Locating the share of La replaced by Y that yields the required volume per atom in LaAlO3 (cubic perovskite)

Runs with MACE-MPA-0+D3(BJ) in MACE 0.3.16 are used to determine the share of La replaced by Y at which LaAlO3 (cubic perovskite) has a volume per atom of 10.9 Å³, within 0.1 Å³. Runs can be carried out at 0, 25, 50, 75 and 100 %, and nowhere in between.

The first run, at 100 %, gives 10.0 Å³. With the first result too low at an end of the range, only one side of the settings was left to try. Setting 75 % came next and yielded 10.2 Å³.

The last step went the right way but not far enough, so the next run is at 25 %. It gives 10.7 Å³. A linear estimate from the last two runs puts the target at roughly 5 %. The closest setting available is 0 %, and it gives 10.9 Å³. The result is within the tolerance, and no further runs are needed.